Searching among crystals of space group Cm for a given mean nearest-neighbour distance

Using PBE in VASP 6.6.1, we calculate the mean nearest-neighbour distance of 11 crystals of space group Cm one at a time until one reaches 2.027 Å, within 0.040 Å. What we know beforehand is the mean atomic mass of every candidate, listed here:

```
candidate    mean atomic mass (u)
Y2In3BN6                    51.43
Cd2Hg3Te4Se                141.60
YAlN2                       35.98
Cs3K9Zn2Se8                 68.78
Cs5AgSe2S                  106.94
K2Na3Ag3Se4                 65.56
MgCuO2                      29.96
Y2HfTiO7                    46.92
Al5InAs6                    58.27
ZrHf2Ti2N5                  61.40
Cd2TeSe                    107.85
```

Earlier results for crystals of space group Cm show that those with a higher mean atomic mass mostly have a larger mean nearest-neighbour distance, and we use this to guide the choice of the next candidate.

We start with Cs5AgSe2S and obtain a mean nearest-neighbour distance of 3.132 Å.

The result is too high, so we pick MgCuO2, which has a lower mean atomic mass of 29.96 u. Its calculation gives 1.971 Å.

A linear estimate based on the last two results gives a mean atomic mass of about 33.67 u, and YAlN2, with 35.98 u, is closest among the remaining candidates. Its result is 2.002 Å.

This crystal satisfies the target of 2.027 Å, which ends the search.